Using mBJ in VASP, we seek the pressure for which the band gap of LaGa2BiO6 (P4/mmm) comes to 3.645 eV, allowing a tolerance of 0.020 eV. All structures had previously been relaxed with PBE, a different method from the one used for the properties. Runs were possible at 0, 3, 6, 9 and 12 GPa and at no other settings, which limits the question to these points.

We begin at 0 GPa, which yields 3.292 eV. With the first run at a limit of the range and its value too low, the search could move in one direction only. It turned next to 6 GPa, and the result was 3.472 eV. A straight line through the last two runs reaches the target at about 11.8 GPa. The nearest available setting is 12 GPa, which gives 3.634 eV. This lies within the tolerance, so the search ends here.